This section follows a search for the biaxial strain in the (001) plane that brings the mean nearest-neighbour distance of Si2N2O (Cmc2_1) to 1.6835 Å, with a tolerance of 0.0005 Å, based on PBE+D3(BJ) runs in SIESTA. Runs are available at 0, +1, +2 and +3 % and at no other settings, which means the setting in question can only be one of these.

A first calculation at 0 % yields 1.6825 Å.

It is known that stretching a crystal usually moves its atoms apart. With the current value too low, this pointed the search toward +1 %, and the run there gave 1.6852 Å.

No available setting met the tolerance. The target 1.6835 Å lies between the results for 0 % and +1 %, which are neighbours among the settings, but neither came close enough. The nearer of the two is 0 %, at 1.6825 Å, and a straight line between the two results reaches the target at about +0.4 %.